The task is to find the biaxial strain in the (010) plane that gives La2TiO5 (Pnma) a minimum direct gap of 3.606 eV within 0.005 eV. Each run is a vdW-DF-C09 calculation in SIESTA 5.4.2. All geometries come from an earlier relaxation with r2SCAN. We can run the calculations at -2, -1, 0, +1 and +2 % and at no other setting.

At +1 %, the first calculation gives 3.549 eV.

This falls short of the target. A second run at 0 % is needed to see which way to move, and it gives 3.568 eV.

From the last two runs, a linear estimate lands at about −2.0 %. At −2 %, the closest setting available, the result is 3.618 eV.

The target lies between the results at −2 % and 0 %, so the next run is at −1 %, between the two. It gives 3.591 eV.

The target of 3.606 eV lies between the results for the neighbouring settings −2 % and −1 %, but neither is within the tolerance. The closer one is −2 %, at 3.618 eV. A straight line between the two results reaches the target at about −1.6 %.